Solving for the biaxial strain in the (0001) plane at which YB2 (P6/mmm) reaches a target mean nearest-neighbour distance

The question is at which biaxial strain in the (0001) plane the mean nearest-neighbour distance of YB2 (P6/mmm) reaches 2.194 Å. A tolerance of 0.003 Å is allowed. Calculations with PET-MAD-S 1.6 in UPET answer it. The available settings are -2, -1, 0, +1 and +2 %. No others can be used.

First run: at 0 %, the value is 2.180 Å. The value so far is too low. We know that stretching a crystal usually moves its atoms apart. The next setting is therefore +2 %. It gives 2.212 Å. The linear estimate from the last two runs is about +0.9 %. We run the nearest setting, +1 %. The result is 2.196 Å. The target of 2.194 Å is met within the tolerance. The search stops here.

Each run described above appears once in the next table. The rows follow the order of the calculations.

| strain (%) | mean nearest-neighbour distance (Å) |
|---|---|
| 0 | 2.180 |
| 2 | 2.212 |
| 1 | 2.196 |